Calculations with PBEsol, performed in GPAW, are used to determine the pressure at which the band gap of CdCu2SiSe2S2 (Fmm2) equals 0.76 eV to within 0.01 eV. Calculations are available only at the following settings: 0, 0.5, 1 and 2 GPa.

The initial setting is 0 GPa. This gives 0.71 eV. The initial calculation was made at an extreme setting and produced a value below the target. This leaves only settings on one side, and the search proceeds to 1 GPa, for which the result is 0.76 eV. This is within the tolerance around the target, and no further runs are needed. The search required two runs in total.